To settle which share of Nb replaced by Ti yields a lattice parameter c of 6.81 Å for TaNb3O8 (Pmmm), within 0.02 Å, a series of r2SCAN calculations was run in VASP. Runs are available at 0, 33.3, 66.7 and 100 % and at no other settings.

Starting at 0 %, the calculation returns 6.99 Å.

The search began at the edge of the range, where the result turned out too high. That narrowed the options to settings on one side only, and the following run, with 33.3 %, gives 6.81 Å.

That is within the tolerance, so the search ends there, after two runs.